Share of Ga replaced by Al as a control on the density of Ga2O3 (C2/m)

For Ga2O3 (C2/m), we search for the share of Ga replaced by Al that yields a density of 5.820 g/cm³ within 0.100 g/cm³, running MACE-MPA-0+D3(BJ) calculations in MACE 0.3.16. Only the settings 0, 25, 50, 75 and 100 % enter the calculations, so the answer must come from among them.

The first run, at 75 %, gives 4.162 g/cm³. The value lies below the target. One run alone does not reveal the direction, so we try 25 % next and obtain 5.335 g/cm³. From the last two runs, a linear estimate gives about 4 %. The nearest setting we can use is 0 %, which yields 5.806 g/cm³. This is within the tolerance of the target value, so the search ends.

All of these runs appear in the following table, in the order in which they were carried out.

```json
[
  {"share replaced (%)": 75, "density (g/cm³)": 4.162},
  {"share replaced (%)": 25, "density (g/cm³)": 5.335},
  {"share replaced (%)": 0, "density (g/cm³)": 5.806}
]
```